The question here is which biaxial strain in the (111) plane brings the minimum direct gap of KSrHfBiO6 (F-43m) to 0.975 eV, within 0.020 eV. We answer it with vdW-DF-cx calculations in SIESTA. These calculations start from structures that had already been relaxed with another method, PBE. Results can be obtained for -1.5, -0.75, 0, +0.75 and +1.5 % and nothing in between.

To begin with, a run at 0 % gives 1.067 eV. That is too high, and a single run does not show which way to go, so the next run is at -0.75 %. It gives 1.145 eV. Drawing a straight line through the last two results puts the target near +0.88 %. We take +0.75 %, the closest setting on offer, and get 0.964 eV. That is within the tolerance, so the search ends here after three runs.